Picking one of the crystals of two elements by its density

Which of these 16 crystals of two elements has a density of 11.031 g/cm³, within 0.400 g/cm³? To answer that, the candidates were calculated one at a time with LDA in VASP.

The mean atomic mass of every candidate was known beforehand. Here it is:

| candidate | structure | mean atomic mass (u) |
|---|---|---|
| SnP | R-3m | 75 |
| YCu | CsCl type | 76 |
| Cu5Mo | R-3c | 69 |
| Ta3Al | Pm-3n | 142 |
| TaNb3 | Fm-3m | 115 |
| CoPb | P6/mmm | 133 |
| Cu3Sb | Fm-3m | 78 |
| TiO2 | I4_1/amd | 27 |
| TiZn3 | Cu3Au type | 61 |
| Pd3P | I-4 | 88 |
| TiH | P4_2/mmc | 24 |
| MnAl | CsCl type | 41 |
| NiPt | R-3m | 127 |
| SbAs3 | R3m | 87 |
| Ba4Bi3 | I-43d | 168 |
| InTe | P-6m2 | 121 |

Earlier results for crystals of two elements show that those with a higher mean atomic mass mostly have a higher density. That gives a sensible way to choose which candidate to try.

The search begins with TiZn3. Its density is 7.322 g/cm³.

Too low, so the next choice is a crystal whose mean atomic mass is higher. That is TaNb3, at 115 u, and it comes out at 11.111 g/cm³.

That is close enough to 11.031 g/cm³, so the search stops with this crystal.